## Which of the crystals that contain scandium comes closest to a target mean nearest-neighbour distance

The question is which of 12 crystals that contain scandium has a mean nearest-neighbour distance of 2.1668 Å, within 0.0300 Å. The mean nearest-neighbour distance is calculated with SevenNet-l3i5 in SevenNet 0.13.0, one candidate at a time. The table lists the known mean atomic mass for each candidate.

| candidate | structure | mean atomic mass (u) |
|---|---|---|
| ScTaSn2O6 | Fm-3m | 55.93 |
| NaSc2NbO6 | P4mm | 30.18 |
| ScZrVMn | Pmmm | 60.52 |
| ScNiBi | half-Heusler | 104.21 |
| Sc2AlInN4 | Cm | 35.97 |
| MgSc2O4 | I4/mmm | 25.46 |
| Sc2GeTe2Se2 | R-3m | 82.24 |
| Sc3GaIn2N6 | C2/m | 43.19 |
| Sc2AlGaO6 | P-6m2 | 28.26 |
| ScPtSb | half-Heusler | 120.60 |
| ScInO3 | Cm | 41.55 |
| ScAl2InO6 | Imm2 | 30.97 |

For crystals that contain scandium, earlier results suggest that a higher mean atomic mass usually comes with a larger mean nearest-neighbour distance, so the choice follows that trend.

I began with Sc2GeTe2Se2 and got a mean nearest-neighbour distance of 2.6850 Å. Too high. Moving to a lower mean atomic mass, the next candidate is Sc2AlInN4 at 35.97 u, giving 2.1708 Å. This crystal matches 2.1668 Å within tolerance, which ends the search.